This search asks which pressure gives Ca2FeMoSi2 (P-4m2) a volume per atom of 18.0 Å³, with a tolerance of 0.1 Å³. The answer comes from a series of calculations with PBEsol in VASP. Only 0, 1.5, 3 and 6 GPa are available as settings for the runs, and any answer must be chosen from among them.

A first run at 1.5 GPa gives us 19.0 Å³.

Since the result so far is too high and since pressure lowers the volume per atom, the sensible next step is 3 GPa. Running it gives 18.6 Å³.

If we draw a straight line through the two most recent results, it meets the target near 5.3 GPa. We therefore run at 6 GPa, the closest available setting, and get 18.0 Å³.

This is close enough to 18.0 Å³ to count as a match, so no further runs are needed. In total we made three runs.